The task is to find the biaxial strain in the (001) plane at which Ga4As3P (I-42m) has a minimum direct gap of 1.868 eV, to within 0.010 eV. Calculations with TASK, performed in GPAW, provide the answer. The geometries entering these calculations come from an earlier relaxation with PBE. Each run must use one of the following settings: -4.5, -3, -1.5 and 0 %.

Starting at −3 %, the value comes out as 1.808 eV.

This is too low. Since a single run does not show in which direction to proceed, a second run is made at 0 %. It gives 1.633 eV.

A straight line through the last two runs reaches the target at about −4.0 %. The nearest available setting is −4.5 %, which gives 1.868 eV.

The target of 1.868 eV is reached at −4.5 %, with 1.868 eV, after three runs in total.